We looked for the biaxial strain in the (001) plane at which Al2Ga2InAs5 (I-4m2) has a band gap of 0.294 eV, to within 0.010 eV, using PBEsol in VASP. Only the settings 0, +1, +2 and +3 % were available for the runs.

Starting at 0 %, we obtained 0.597 eV. After the first run at the end of the range gave too high a value, the only settings left were on one side of it. We ran +1 % next. The result was 0.558 eV.

The direction was right, but the step fell short. We went further, to +3 %, and got 0.297 eV. This was close enough to 0.294 eV, which ended the search after three runs.